### Picking one of the crystals of space group I4/mmm that contain oxygen by its effective electron mass

We search 11 crystals of space group I4/mmm that contain oxygen for an effective electron mass of 0.160 mₑ, allowing 0.010 mₑ either way. One candidate at a time, the effective electron mass is calculated with PBE in CP2K. The structures used here come from an earlier relaxation with PBEsol. Here are the values of minimum direct gap for the candidates, known from earlier calculations.

```
candidate   minimum direct gap (eV)
Ba4As2O                       0.674
Ca4As2O                       1.428
CaLi2Ta2O7                    2.777
Ba3Zr2O7                      3.285
Ba3Sn2O7                      2.227
Y2TeO2                        2.284
Lu2MgO4                       3.474
Li2Ta2PbO7                    2.967
Ba3Pb2O7                      0.854
Zr2Pb3O7                      2.030
Bi2SeO2                       1.569
```

We can use what earlier results tell us about crystals of space group I4/mmm that contain oxygen. In these, the ones with a larger minimum direct gap mostly also have a larger effective electron mass, and this steers the search. First up is Zr2Pb3O7. Its effective electron mass is 0.387 mₑ. The result is above the target. We therefore move to a smaller minimum direct gap and try Bi2SeO2 (1.569 eV), which gives 0.165 mₑ. This crystal matches the target of 0.160 mₑ, so the search ends after two runs.